The goal is a mean nearest-neighbour distance of 2.72 Å, within 0.02 Å, among 11 crystals of three elements. Each candidate is calculated in turn, using rev-vdW-DF2 in VASP. For guidance, the known mean atomic mass of every candidate is listed here.

```
candidate         mean atomic mass (u)
Zr3CN2 (I4/mmm)                  52.28
GeSnSe2 (Pmn2_1)                 87.32
Sn2Se3S (P2/m)                   84.40
Si4TeS7 (P1)                     38.70
Re2TeSe3 (P3m1)                 122.82
MgSnN2 (P3m1)                    42.76
WPbSe4 (P2/m)                   117.82
GaInTe2 (P-6m2)                 109.94
TiMoSe4 (P-3m1)                  76.62
Re4Te5Se3 (P3m1)                134.98
WMoO4 (P-3m1)                    57.30
```

Earlier results for crystals of three elements show that those with a higher mean atomic mass mostly have a larger mean nearest-neighbour distance. This guides the choice of candidates.

A first run on TiMoSe4 yields 2.55 Å. Since the result falls short, the next pick has a higher mean atomic mass: GeSnSe2 at 87.32 u, yielding 2.68 Å. The value lies below the target. Next is GaInTe2, whose mean atomic mass of 109.94 u is higher, and it gives 2.71 Å. With 2.71 Å, GaInTe2 reaches the target of 2.72 Å. This took three runs.